This section describes a search for the strain along [0001] under uniaxial stress that brings the transverse strain of Sc3In2N5 (R-3m) to -0.18 %, with a tolerance of 0.04 %. All runs use PET-OMAD-S+D3(BJ) in UPET. Calculations can be performed only at -2, -1, +1 and +2 %.

Starting at -1 %, the first result is 0.21 %. So far the result is too high. It is known that a crystal that is stretched in one direction usually shrinks across it. The search is therefore moved to +2 %, and -0.38 % is obtained. The last two runs are joined by a straight line, which meets the target at roughly +1.0 %. A run at +1 %, the nearest available setting, yields -0.19 %. With this result inside the tolerance, the search is complete after three runs.